## The effective hole mass of crystals that contain lithium: looking for a match

Among 15 crystals that contain lithium, we are looking for one whose effective hole mass is 2.13 mₑ, to within 0.10 mₑ. Each candidate is calculated in turn with SCAN in VASP 6.6.1. The atomic positions and cell shapes were relaxed in advance, using PBEsol. Earlier calculations provide the band gap of every candidate, as listed here.

| candidate | structure | band gap (eV) |
|---|---|---|
| Li8HfO6 | R-3 | 6.04 |
| LiNO3 | R-3c | 3.52 |
| NaLiTaNbO6 | R3 | 3.61 |
| NaLiMn3Te4 | Cm | 0.36 |
| NaLiS2 | P6_3/mmc | 1.31 |
| LiNbO3 | C2/m | 4.05 |
| Li3AsO4 | Pmn2_1 | 4.73 |
| Li8ZrO6 | R-3 | 5.56 |
| LiSbTe2 | Fd-3m | 1.00 |
| Na3Li3P2 | Pmmm | 0.87 |
| CaLi2SiO4 | I-42m | 6.12 |
| Li6AsN | P-6m2 | 0.66 |
| SrLi4N2 | I4_1/amd | 1.35 |
| Na3LiBr4 | Pm-3m | 5.12 |
| Li2TaNbO6 | R-3 | 3.28 |

Earlier results for crystals that contain lithium show that those with a larger band gap mostly have a larger effective hole mass as well. We use this to guide the choice among the candidates. The search opens with Li8ZrO6, whose calculated effective hole mass is 1.38 mₑ. The result is below the target. We therefore move to a larger band gap and try CaLi2SiO4 (6.12 eV), which gives 2.18 mₑ. This is the crystal we were looking for.